## Crystals of two elements: finding a crystal by its minimum direct gap

Task: pick out, from 11 crystals of two elements, one with a minimum direct gap of 3.4 eV (within 0.1 eV). The minimum direct gap comes from AM05 runs in SIESTA, one crystal per run. Structural relaxation was done first, with PBE, not with the method used for the values here.

The table below gives the known mean atomic mass of each candidate.

| candidate | structure | mean atomic mass (u) |
|---|---|---|
| Si2Ge | Cm | 43 |
| TiO2 | Pnma | 27 |
| PtF4 | Fdd2 | 54 |
| SiC3 | P3m1 | 16 |
| ZrO2 | Pca2_1 | 41 |
| ZrO2 | I4_1/amd | 41 |
| WO3 | P-42_1m | 58 |
| Ga3Fe | P4_2/mnm | 66 |
| MgO | zinc blende | 20 |
| CdP | Pbca | 72 |
| SiGe | Pnma | 50 |

Earlier work on crystals of two elements helps here. In those crystals, the minimum direct gap mostly falls as the mean atomic mass rises. So we pick candidates accordingly. We begin with Ga3Fe. It gives 0.6 eV. The value falls short. We choose TiO2 next, since its mean atomic mass, 27 u, is lower. It gives 3.1 eV. Drawing a straight line through the last two results suggests a mean atomic mass of about 22 u. Next is MgO, which comes nearest with 20 u. It returns 3.4 eV. That matches 3.4 eV. The search ends after three runs.